Control of the minimum direct gap of ZnTe (zinc blende) by biaxial strain in the (001) plane

Using PySCF 2.15.1 with PBE0, we search for the biaxial strain in the (001) plane that brings the minimum direct gap of ZnTe (zinc blende) to 2.29 eV within 0.01 eV. Geometries come from an earlier relaxation with PBE. Calculations are available only at -1.2, 0, +1.2 and +2.4 %.

We begin at 0 % and obtain 2.54 eV. The result lies above the target. To find the direction, we calculate at +2.4 % and obtain 2.29 eV. This meets the target of 2.29 eV within tolerance, ending the search after two runs.